This section seeks the biaxial strain in the (11-20) plane for which BaCd2P2 (P-3m1) attains a maximum zone-centre phonon frequency without LO shift of 261.9 cm⁻¹, allowing a deviation of 3.0 cm⁻¹. The maximum zone-centre phonon frequency without LO shift is calculated with PET-OMAD-S using UPET. Runs were possible at -3, -1.5, 0, +1.5 and +3 % only, and the discussion below is confined to these settings.

Beginning at -3 %, the first run returns 283.9 cm⁻¹. An extreme setting was chosen for the first run, and the result exceeds the target. Consequently the search is confined to one side of the range. The next run, at 0 %, returns 253.8 cm⁻¹. A straight line through the last two results reaches the target at about -0.8 %. The nearest available setting is -1.5 %, which gives 267.7 cm⁻¹. The results for the adjacent settings -1.5 % and 0 % bracket the target of 261.9 cm⁻¹, and no setting lies between them. Since neither result is within the tolerance, the search concludes without success. The best available setting is -1.5 %, which gives 267.7 cm⁻¹, while linear interpolation places the target at about -0.9 %.